The target is a volume per atom of 23.8 Å³ ± 0.6 Å³. Among 13 crystals that contain germanium, candidates are calculated one by one using r2SCAN+rVV10 (unnamed code).

Prior values of mean atomic mass for every candidate are given in the table below.

```
candidate           mean atomic mass (u)
HfSi3Ge2C2 (P3m1)                     54
Pd3PtSi3Ge (Pm)                       84
NiPdSiGe (P2_1/m)                     66
MnNi4Ge3 (Im-3m)                      63
GeBiSbTe4 (R3m)                      131
Ge2Te (P2_1/m)                        91
Si5GeSn2 (P3m1)                       56
HfGe2SnO6 (P4/mmm)                    54
Si5GeC4 (P3m1)                        26
GeSn2N4 (I-42d)                       52
Si3GeO8 (Cmmm)                        24
Cs2Ge2O3 (R-3m)                       66
Cr2SiGeTe6 (R3)                       97
```

Earlier results for crystals that contain germanium show that a higher mean atomic mass mostly accompanies a larger volume per atom. This trend guides the choice of candidates.

The search starts with GeBiSbTe4: 31.8 Å³.

Since the result is too high, the next candidate has a lower mean atomic mass. Cr2SiGeTe6, with 97 u, gives 28.1 Å³.

A linear estimate in mean atomic mass gives about 57 u. The best match left is Si5GeSn2 (56 u), with 23.7 Å³.

The crystal therefore matches the target of 23.8 Å³ within tolerance, after three runs.